Finding the strain along [110] under uniaxial stress that gives Sr2HfSnO6 (I4/m) the wanted volume per atom

At which strain along [110] under uniaxial stress does the volume per atom of Sr2HfSnO6 (I4/m) come to 13.740 Å³, within 0.010 Å³? We answer this with calculations using SevenNet-0+D3(BJ) in SevenNet. The settings available for the runs were -1, 0, +1 and +2 %, and no others.

We start at 0 %, which gives 13.579 Å³. The value so far is too low. Since stretching a crystal usually gives it more volume, the next setting should lie on the side that corrects this, so we try +2 %, which gives 13.736 Å³. That is close enough to the target of 13.740 Å³, and the search stops after two runs.